To locate the share of K replaced by Rb that brings the density of KBr (rock salt) to 2.8 g/cm³ (tolerance 0.1 g/cm³), we carried out a series of PET-OMAD-S calculations with UPET. Calculations are available only at the following settings: 0, 25, 50, 75 and 100 %.

We began at 50 %, which yields 3.1 g/cm³. This is too high, and since the direction of change is not yet known, a second run was made at 100 %. It gives 3.4 g/cm³. Since the last step increased the deviation, we turned to the other side, at 0 %, which gives 2.8 g/cm³. The result is within the tolerance, so no further runs were required.